This search looks for a crystal among 16 crystals that contain germanium whose minimum direct gap comes to 2.7 eV, to within 0.2 eV. Each is calculated in turn with PBE in Quantum ESPRESSO. Before this step, each structure was relaxed with PBEsol. Candidates with their known mean atomic mass:

```
candidate     structure  mean atomic mass (u)
GeO2           P4_12_12                  34.9
TiGeO4            P-4m2                  30.7
Sc2SiGeO7            Cm                  27.5
ZrGeO4          P-42_1m                  38.0
Si2GeO6            C222                  25.0
Si3Ge3N8           R-3m                  29.6
Ca2GeO4          P2_1/c                  31.0
Ba3GeTe4          Pm-3m                 124.4
Si9Ge             I-4m2                  32.5
ZrGeO4            I-4m2                  38.0
Si7Ge              P3m1                  33.7
Si4GeSnO12           C2                  27.5
Hf3GeO8            Pmm2                  61.3
Ge4Sn3Te3Se4        R3m                  96.1
GeO2             P6_322                  34.9
SiGe3              R-3m                  61.5
```

Earlier results on crystals that contain germanium show a trend: where mean atomic mass is higher, minimum direct gap is mostly smaller. Candidates are chosen with this in mind. Run 1, Ge4Sn3Te3Se4: 0.2 eV. This lies below the target. A crystal with a lower mean atomic mass is tried next: Hf3GeO8, at 61.3 u. The result is 2.2 eV. The result is below target, so ZrGeO4 (P-42_1m), with a lower mean atomic mass of 38.0 u, is next. It gives 2.6 eV. Target met. This crystal ends the search after three runs.